The task is to find, among 10 crystals of space group Cmme, a crystal whose density is 6.34 g/cm³, with a tolerance of 0.20 g/cm³. Each candidate is calculated in turn using PET-OMat-S in UPET.

The mean atomic mass of each candidate is known already. The values are these:

| candidate | mean atomic mass (u) |
|---|---|
| VMoSi4 | 43.21 |
| HfCoNiSi2 | 70.46 |
| LiSbSe2 | 71.66 |
| WMo | 139.90 |
| CoRu | 80.00 |
| CoCu3 | 62.39 |
| HfCoPtSi2 | 97.73 |
| HfCoPdSi2 | 80.00 |
| Al4CuPt | 61.09 |
| Al4CuAu | 61.41 |

For crystals of space group Cmme, previous results indicate that the density is mostly higher where the mean atomic mass is higher. The search makes use of this when choosing the next crystal. We start with CoRu. Its density is 10.30 g/cm³. The result is above the target. We therefore move to a lower mean atomic mass and take VMoSi4 (43.21 u), which gives 5.41 g/cm³. The last two results, taken on a straight line, point to a mean atomic mass of about 50.21 u. We therefore take Al4CuPt, whose mean atomic mass of 61.09 u is nearest, and obtain 6.42 g/cm³. This crystal meets the requirement, and the search is complete.